I look among 11 crystals that contain gold for one with a density of 9.77 g/cm³, to within 0.30 g/cm³. Each candidate is calculated in turn with PBEsol in VASP 6.6.1.

Known mean atomic mass of each candidate:

```
candidate          mean atomic mass (u)
NdAuPb (P6_3mc)                   182.8
ScAuP (P-62m)                      91.0
NaAu2N (P4/mmm)                   107.7
NiAuSi4 (P4/mmm)                   61.3
AgAuPt3 (P-1)                     178.0
TlAu3IN (P3m1)                    156.0
AuSbTe2 (R3m)                     143.5
Zr2AuPO6 (P4/mmm)                  50.6
ZrAu2 (I4/mmm)                    161.7
Cu3Au3Sn2 (P-6m2)                 127.4
Au3BrCl2 (I4/mmm)                 123.6
```

I go by a trend from earlier results for crystals that contain gold: the ones with a higher mean atomic mass mostly also have a higher density.

I start with Cu3Au3Sn2: 12.79 g/cm³. That is above the target. I move to a lower mean atomic mass and take ScAuP (91.0 u), which gives 8.99 g/cm³. Taking the last two results as a straight line, the target lies at a mean atomic mass near 98.5 u, so I calculate NaAu2N (107.7 u) next: 8.55 g/cm³. Against the rule of thumb, NaAu2N takes me further from the target. The mean atomic mass alone does not decide it, and I go on. Since the value is too low, I pick Au3BrCl2, whose mean atomic mass is higher at 123.6 u. Result: 9.59 g/cm³. This crystal meets the target of 9.77 g/cm³, and the search is over.